How the strain along [001] under uniaxial stress sets the volume per atom of V3Ni2 (I4/mmm)

Suppose we need the volume per atom of V3Ni2 (I4/mmm) to be 11.82 Å³, to within 0.01 Å³. At which strain along [001] under uniaxial stress does that happen? Calculations with vdW-DF3-opt1 in Quantum ESPRESSO 7.5 can tell us. For this question, the allowed settings are -1, 0, +1 and +2 %. A run at any other setting is not possible.

Our first try is at 0 %, and it gives 11.77 Å³. So far the value is too low. Since stretching a crystal usually gives it more volume, the next setting should lie on the side this points to, so we try +1 %. It gives 11.82 Å³. That is within the tolerance of the target, so the search is finished.